The runs below search 11 crystals that contain boron for one with an elastic constant C11 of 235 GPa, within 10 GPa. Candidates are taken in turn, and each is calculated with PBE in VASP.

For each candidate, the formation energy is already available from earlier calculations and is collected in the table that follows.

| candidate | structure | formation energy (eV/atom) |
|---|---|---|
| B4AsPN2 | P3m1 | −0.02 |
| BN | wurtzite | −1.19 |
| GaBSbP | R3m | −0.04 |
| BP | R-3m | −0.33 |
| B2PN | R3m | −0.26 |
| AlB3P4 | P-43m | −0.22 |
| CaB6 | Pm-3m | −0.41 |
| AlBPN | P3m1 | −0.76 |
| TiNbB2 | P4/mmm | −0.50 |
| B6Sb | R-3m | 0.03 |
| B3PN2 | I-4m2 | −0.50 |

Since earlier results for crystals that contain boron show that those with a higher formation energy mostly have a lower elastic constant C11, the formation energy served as a guide in choosing the next candidate.

Calculating BP first yields an elastic constant C11 of 393 GPa.

To bring the value down, the search turns to GaBSbP, which has a higher formation energy of −0.04 eV/atom. Its result is 176 GPa.

Since the value lies below the target, the search moves to a lower formation energy and takes AlB3P4 (−0.22 eV/atom), which yields 240 GPa.

This crystal is therefore the one the search was looking for, found after three runs.